### Matching a required mean nearest-neighbour distance within crystals that contain hafnium

Of 12 crystals that contain hafnium, which reaches a mean nearest-neighbour distance of 2.03 Å, within 0.04 Å? Calculations with PBE in Quantum ESPRESSO 7.5 answer this, one candidate at a time.

Known mean atomic mass of the candidates:

```
candidate         structure  mean atomic mass (u)
BaHfBiSb                R3m                161.64
HfPbO3     cubic perovskite                 86.74
Zr2HfCN2               P3m1                 66.83
HfTiN2                 Pmmn                 63.59
Hf2GeO6                C222                 58.40
Hf6AlSiC4             P-6m2                 97.84
Hf2Hg                I4/mmm                185.86
Hf2Ti2C3N               R3m                 62.84
Hf4AlN3            P6_3/mmc                 97.87
CaHfO2F2                R3m                 48.09
HfSnO4               I4_1/a                 60.20
Sr2HfTiO6              I4/m                 49.76
```

Earlier results for crystals that contain hafnium show that a higher mean atomic mass mostly goes with a larger mean nearest-neighbour distance. This guides the choice of candidates. Starting with HfPbO3 gives a mean nearest-neighbour distance of 2.25 Å. This is too high, so the next candidate has a lower mean atomic mass: HfSnO4, with 60.20 u. It gives 2.03 Å. This is within the tolerance, and the search stops at this crystal after two runs.